Here's a search through 8 crystals of space group P-6m2 for a density of 7.11 g/cm³ (tolerance 0.30 g/cm³). Each density is a PBE calculation in SIESTA, done one candidate at a time.

The table lists the mean atomic mass of each candidate, which was known beforehand:

| candidate | mean atomic mass (u) |
|---|---|
| ScTi6Ta | 64 |
| Na6CS | 23 |
| ScTi6Nb | 53 |
| ScTi6V | 48 |
| IrRu3 | 124 |
| Hf2NbMoN4 | 75 |
| Nb2VN3 | 46 |
| MgCuO2 | 30 |

The earlier results for crystals of space group P-6m2 point to a trend: a higher mean atomic mass mostly goes along with a higher density. That's what guides the choice here.

I started with Hf2NbMoN4, which gives 11.22 g/cm³. That's too high, so next is a crystal with a lower mean atomic mass: Nb2VN3, at 46 u. It gives 7.50 g/cm³. Since the result is above the target, I picked a crystal with a lower mean atomic mass, MgCuO2 with 30 u, and got 4.37 g/cm³. After three runs, I have to report that the search came up empty. The results and the search rule both point to a mean atomic mass somewhere between 30 u and 46 u, and there's no untried candidate in that interval. Nb2VN3's value of 7.50 g/cm³ was the nearest we got.